Using r2SCAN in GPAW, I searched for the strain along [010] under uniaxial stress that brings the volume per atom of Si2GeSn (Fmm2) to 25.25 Å³, within 0.01 Å³. The available settings are -1.5, -1, -0.5 and 0 %. No runs are possible between or beyond these values.

My first run was at 0 %. It gave 25.44 Å³. The current value is too high. Stretching a crystal usually gives it more volume, so I chose -0.5 % as the next setting. It gave 25.38 Å³. The last two runs put the target at about -1.58 % on a straight line. At -1.5 %, the nearest available setting, I got 25.25 Å³. This run meets the target. The answer is -1.5 %, with 25.25 Å³, found in three runs.